Take ZnS (wurtzite). We change its biaxial strain in the (11-20) plane until the in-plane stress is 1.85 GPa, within 0.40 GPa. The calculations are PBEsol, done in SIESTA. Nothing between the listed points is computed. The available settings are -3, -1.5, +1.5 and +3 %.

Start with -3 %. The value comes out at -3.78 GPa.
Right now we are too low. From physics, more stretching needs more tensile stress. So the next run should use -1.5 %. That run gives -1.91 GPa.
The last two runs define a straight line. That line reaches the target around +1.5 %. So we go to +1.5 %, which gives 2.02 GPa.
That result falls inside the tolerance. The search ends here, with three runs in total.